**Target band gap of AlN (wurtzite): scan over thickness of a film with (10-10) faces**

This search looked for the thickness of a film with (10-10) faces at which AlN (wurtzite) had a band gap of 2.99 eV, within 0.01 eV. All runs used SCAN in VASP 6.6.1. All structures used here had first been relaxed with PBEsol. Runs could be carried out only at 8.1, 10.8, 13.5 and 16.2 Å.

At 13.5 Å, the first calculation gave 3.14 eV. Because the value was too high and one run could not tell the direction, the next run was placed at 10.8 Å. It gave 3.08 eV. The result improved but still missed the target, so the search moved further, to 8.1 Å, giving 2.99 eV. That result was close enough to 2.99 eV, so the search stopped after three runs.